The question addressed here is at which strain along [11-20] under uniaxial stress the product of resistivity and mean free path of YB2 (P6/mmm) equals 12.197 ×10⁻¹⁶ Ω m² to within 0.030 ×10⁻¹⁶ Ω m². Calculations with r2SCAN in the unnamed code are used to answer it. The available runs are restricted to the settings -1, 0, +1 and +2 %.

Starting at +1 %, the calculation returns 12.455 ×10⁻¹⁶ Ω m². This is above the target, and a single run does not show in which direction to move. A second run is therefore made at +2 %. It gives 12.657 ×10⁻¹⁶ Ω m². A linear estimate from the last two runs places the target near -0.3 %. The closest setting available, 0 %, yields 12.217 ×10⁻¹⁶ Ω m². The result agrees with the target of 12.197 ×10⁻¹⁶ Ω m² within the tolerance, so no further run is needed.